To find which of 12 crystals of four elements reaches a mean nearest-neighbour distance of 2.5674 Å within 0.0200 Å, candidates are calculated in turn with SG4 in VASP 6.6.1. The mean atomic mass of each candidate is known beforehand and appears in the table below.

```
candidate    structure  mean atomic mass (u)
MgZnCd2Se4        Amm2                 78.80
Al4GaAs3P2       I-4m2                 46.44
Ga2TeSeS            Cc                 75.62
AlAuSeS     I2_12_12_1                 83.75
Mg2AlGa3O8        R-3m                 29.48
CdCu2SnTe4       I-42m                108.58
Ba2ZrTiO6        Fm-3m                 50.97
MgCu2GeSe4         I-4                 67.49
ZrZnAg2Se4       I-42m                 86.03
In4GeBi2Te       I-42m                134.68
ZrHf3Si3Ge          Pm                 97.95
In3CuSb2S2       P-4m2                 89.46
```

Among crystals of four elements, a higher mean atomic mass has mostly gone together with a larger mean nearest-neighbour distance in earlier results, and the search uses this as a guide. Starting with Ga2TeSeS, we obtain 2.3801 Å. The result lies below the target, so the next choice is ZrHf3Si3Ge, with a higher mean atomic mass of 97.95 u. This gives 2.5739 Å. The result falls within the tolerance, so this crystal is the one sought, found after two runs.